From 8 sheets that contain molybdenum, find one with an electron affinity of 4.12 eV, to within 0.03 eV. Candidates are calculated singly with r2SCAN+rVV10 in VASP. All structures come from an earlier relaxation with r2SCAN+D3(BJ), a different method. The band gap of each candidate is known from earlier calculations:

| candidate | form | band gap (eV) |
|---|---|---|
| WMoS4 | single layer | 1.9 |
| ZrMo2O8 | single layer | 3.7 |
| WMo3S8 | single layer | 1.8 |
| MoSeS | single layer | 1.7 |
| MoSe2 | 3 layers | 1.1 |
| MoS2 | single layer | 1.8 |
| Mo2SeS3 | 2 layers | 1.2 |
| CdMoTeO6 | 2 layers | 3.4 |

Guide for the choice: in earlier results for sheets that contain molybdenum, the electron affinity is mostly larger where the band gap is larger.

1. First comes WMoS4. Its electron affinity is 4.20 eV.
2. The result lies above the target, so MoSeS, whose band gap is smaller at 1.7 eV, is tried. It gives 4.13 eV.

The search therefore ends here, after two runs, with the crystal that reaches 4.12 eV.